The question: at which biaxial strain in its plane does the film height of PtSnSe4 (single layer) reach 3.11 Å, within 0.01 Å? Calculations with PET-MAD-S 1.6 in UPET 0.3.1 answer it. Only the settings -3, -1.5, 0, +1.5 and +3 % are open to us.

At 0 %, the first run yields 3.00 Å. We are below the target. To learn the direction, a second run is needed. At -3 % it gives 3.11 Å. This falls within the tolerance. No further runs are needed.